The mean nearest-neighbour distance of crystals that contain tantalum and the search for a given value

Among 12 crystals that contain tantalum, I looked for one with a mean nearest-neighbour distance of 2.154 Å, within 0.030 Å, calculating the mean nearest-neighbour distance with LAK in VASP for one candidate at a time.

The mean atomic mass is already known for every candidate and is listed below:

| candidate | mean atomic mass (u) |
|---|---|
| TaO2 (rutile) | 71.0 |
| TaNb3Bi4 (Pmm2) | 161.9 |
| TaAl3 (I4/mmm) | 65.5 |
| Hf2Ta2NbC5 (Imm2) | 87.2 |
| TiTaC2 (R-3m) | 63.2 |
| Ta5NbSb2 (P-4m2) | 155.1 |
| TiTaNb2Re4 (P2/m) | 144.9 |
| Ta2VMo3 (P4/mmm) | 116.8 |
| TaPtGe (P4/nmm) | 149.6 |
| TaAlB4 (Pmmm) | 41.9 |
| TaNbP2 (Pc) | 84.0 |
| Na2TaNbO6 (Fm-3m) | 41.6 |

For crystals that contain tantalum, earlier results indicate that the mean nearest-neighbour distance is mostly larger where the mean atomic mass is higher. The choice of candidates followed this.

The first calculation, for Ta2VMo3, gave 2.768 Å. The result being too high, the next candidate was Na2TaNbO6, which has a lower mean atomic mass (41.6 u). It gave 2.147 Å. The search can stop here, as this crystal matches the target value, 2.154 Å.